# Finding the biaxial strain in the (100) plane at which FeCoNi2 (Pmm2) reaches a target density

To find the biaxial strain in the (100) plane that brings the density of FeCoNi2 (Pmm2) to 9.032 g/cm³ (tolerance 0.020 g/cm³), we ran a series of PBEsol calculations in VASP. Only the settings -2.4, -1.2, 0, +1.2 and +2.4 % are accessible in the present set of runs.

At 0 %, the initial calculation yields 9.119 g/cm³. At this stage the result was too high. It is known that stretching a crystal usually lowers its density, so +2.4 % was chosen next, giving 8.957 g/cm³. The linear estimate from the last two runs is about +1.3 %. Choosing the nearest setting, +1.2 %, gives 9.034 g/cm³. Since this result is within the tolerance, no further runs were needed. In total, the search took three runs.